The aim was to identify the biaxial strain in the (110) plane at which TiO2 (rutile) has an effective hole mass of 3.713 mₑ, within 0.060 mₑ. To this end, PBE calculations were carried out with Quantum ESPRESSO. Only the settings -1.2, 0, +1.2 and +2.4 % could be sampled in the calculations.

The search was started at +2.4 %, where 3.113 mₑ was found. The first run was performed at an end of the range of settings and fell short of the target. The remaining candidates therefore lay on one side only, and the calculation was repeated with +1.2 %, giving 3.301 mₑ.

Linear estimation from the last two runs gives approximately -1.4 %. The calculation was therefore performed at -1.2 %, the nearest setting available, and gave 3.847 mₑ. The runs at -1.2 % and +1.2 % lie on either side of the target. An intermediate setting, 0 %, was therefore used, and 3.539 mₑ was obtained. Although the target of 3.713 mₑ is bracketed by the results for the neighbouring settings -1.2 % and 0 %, both deviate from it by more than the tolerance. The best agreement is found for -1.2 %, with 3.847 mₑ. By linear interpolation, the target would be reached at roughly -0.7 %.